# Determination of the thickness of a film with (110) faces yielding a specified electron affinity for CdTe (zinc blende)

For CdTe (zinc blende), the thickness of a film with (110) faces that brings the electron affinity to 3.666 eV within 0.010 eV was sought through calculations with revPBE in Quantum ESPRESSO. Prior to these calculations, the structures were relaxed with PBEsol. Runs are restricted to the settings 7, 9.3, 11.6 and 13.9 Å.

The search was begun at 13.9 Å, where 3.757 eV was obtained. Since the first run, at the outermost setting, gave too high a value, only one direction was left open. Accordingly, 9.3 Å was examined next, and 3.586 eV was obtained. As the target is bracketed by 9.3 Å and 13.9 Å, the next calculation was carried out at 11.6 Å, which gave 3.669 eV. This result is within the tolerance, so the search was concluded.